## Finding the share of Mo replaced by Cr that gives WMoN2 (R3) a chosen density of states near the Fermi level

The density of states near the Fermi level of WMoN2 (R3) should come to 0.594 states/eV per atom, within 0.010 states/eV per atom. The question is which share of Mo replaced by Cr achieves this. Runs with r2SCAN in the unnamed plane-wave code are used to find out. Only 0, 33.3, 66.7 and 100 % can be used. Other settings are not available for runs.

The opening run uses 100 %. It yields 0.644 states/eV per atom.

No setting lies past the one used first. That first value was too high. The search can therefore move in one direction only. It moves to 33.3 %, which gives 0.525 states/eV per atom.

The last two runs define a straight line. It meets the target near 72 %. The run is made at 66.7 %, the nearest setting, and gives 0.596 states/eV per atom.

This lies within the tolerance. The search took three runs.